We now ask at which biaxial strain in the (001) plane the volume per atom of YGa3 (Cu3Au type) reaches 18.323 Å³, to within 0.040 Å³, and we answer this with calculations using PBEsol in VASP. The calculations, however, can be carried out only at -3, -2, -1 and 0 %, so any answer has to come from among these settings.

Our first run is made at 0 % and returns 18.599 Å³. To correct a value that is too high, we use the fact that stretching a crystal usually gives it more volume. It points to −2 % as the next setting, for which we find 18.068 Å³.

The straight line through the two most recent runs crosses the target at about −1.0 %. Taking the closest available setting, −1 %, we find 18.327 Å³. The run at −1 % gives 18.327 Å³, which meets the target, so we stop here after three runs.